Matching a wanted shear modulus within a set of crystals that contain gallium

We search 8 crystals that contain gallium for a shear modulus of 44.0 GPa, within 4.0 GPa, running PET-OMat-S in UPET for one candidate at a time. For each candidate, the formation energy from earlier calculations is listed here.

| candidate | structure | formation energy (eV/atom) |
|---|---|---|
| GaBSbAs | Pmm2 | 0.18 |
| AlGa2B3N6 | Cm | −0.65 |
| Al8GaInP10 | Pm | −0.56 |
| Ga4Sb2AsP | P-42m | −0.21 |
| Al3Ga4InSb8 | Pm | −0.13 |
| YSc6GaN8 | C2/m | −1.66 |
| Al2GaIn2N5 | Imm2 | −0.61 |
| Al2GaAs2P | Cm | −0.47 |

Earlier results for crystals that contain gallium point to a trend. A higher formation energy mostly comes with a lower shear modulus, so we pick candidates accordingly.

First up is YSc6GaN8, which gives 130.1 GPa. The last value is too high. A higher formation energy points to Al8GaInP10, at −0.56 eV/atom, which gives 45.5 GPa. That matches the target within the tolerance. This crystal is the one we were looking for.